The aim was to find the thickness of a film with (11-20) faces that brings the surface energy of ZnCdO2 (P3m1) to 0.605 J/m², within 0.003 J/m². I calculated it with MACE-MPA-0 in MACE. Only the settings 5.1, 6.8, 8.4 and 10.1 Å are open to calculation here.

At 5.1 Å, the first run gives 0.681 J/m².

My first run used a setting at one end of the range, and its value came out too high. That leaves only the settings on one side, so I ran 6.8 Å next. It gives 0.607 J/m². The result meets the target of 0.605 J/m² within the tolerance, so the search ends after two runs.